Which of 8 crystals of space group P-4m2 has an entropy at 298 K of 11.06 J/(K·mol of atoms), to within 1.00 J/(K·mol of atoms)? The entropy at 298 K is calculated for one candidate after another with LDA in VASP 6.6.1. Each candidate's mean nearest-neighbour distance, taken from earlier calculations, appears in the following table.

| candidate | mean nearest-neighbour distance (Å) |
|---|---|
| B2AsN | 1.7601 |
| Al2PN | 2.0458 |
| MgZnTe2 | 2.6539 |
| HgCdSe2 | 2.6165 |
| ZnBeSe2 | 2.2747 |
| ZnCdTe2 | 2.6560 |
| CdZnS2 | 2.3576 |
| Cd2TeSe | 2.6656 |

For crystals of space group P-4m2, earlier results indicate that entropy at 298 K is mostly higher where mean nearest-neighbour distance is larger. The search uses this to pick candidates.

The search begins with MgZnTe2, which gives 39.44 J/(K·mol of atoms). Since the result is above the target, B2AsN is chosen next for its smaller mean nearest-neighbour distance of 1.7601 Å. Its result is 10.60 J/(K·mol of atoms). The target of 11.06 J/(K·mol of atoms) is met by B2AsN, with 10.60 J/(K·mol of atoms), after two runs.